Our goal was a lattice parameter a of 6.1467 Å, within 0.0400 Å, for Sn (diamond). The question was which share of Sn replaced by Si gave this, and we found out by calculation with GFN1-xTB in tblite. We restricted ourselves to 0, 37.5, 50 and 87.5 %, because no calculations could be carried out at any other setting.

At 87.5 %, the first calculation gave 5.6844 Å.

We had started at one end of the range, and the result there was already too low. Because no setting lay further out on that side, the search could only continue in the other direction. The next run used 37.5 % and returned 6.1397 Å. That was close enough, and the search ended here.